The search is for a crystal among 15 crystals that contain tellurium whose shear modulus is 28.7 GPa, within 0.7 GPa. Candidates are calculated one at a time with PET-MAD-S 1.6 in UPET. The table below lists the volume per atom of each candidate, taken from calculations made earlier.

```
candidate              volume per atom (Å³)
Pt6Te5S (Cm)                          22.78
BaPd2TeC (P4mm)                       21.36
HfRuTe (half-Heusler)                 20.53
NaBiTeSe (R3m)                        30.03
Zn3BeCd4Te8 (Pm)                      30.87
Sn8Te4Se3S (C2/m)                     29.54
Pd2Sb2TeSe (P2_1)                     23.00
Hg4TeSe3 (Pmm2)                       31.17
MgZnCdHgTe4 (Aem2)                    33.05
Cd3HgTe2S2 (P3m1)                     30.15
Cd4TeSe3 (P-43m)                      30.42
TaRe3Te4S4 (R3m)                      22.03
Zn6Te3SeS2 (P31m)                     24.50
Mg2CdTe2Se (P3m1)                     31.64
ZnCd4Te5 (Imm2)                       33.75
```

The choice of candidates rests on earlier results for crystals that contain tellurium: in these, a larger volume per atom usually comes with a lower shear modulus.

The calculation for the first candidate, Sn8Te4Se3S, yields 22.7 GPa.

To raise the value, a crystal with a smaller volume per atom is needed. Zn6Te3SeS2, with 24.50 Å³, gives 26.8 GPa.

A straight line through the last two results suggests a volume per atom near 22.16 Å³. TaRe3Te4S4, at 22.03 Å³, is the nearest remaining candidate and yields 28.4 GPa.

This meets the target: TaRe3Te4S4 gives 28.4 GPa, close enough to 28.7 GPa.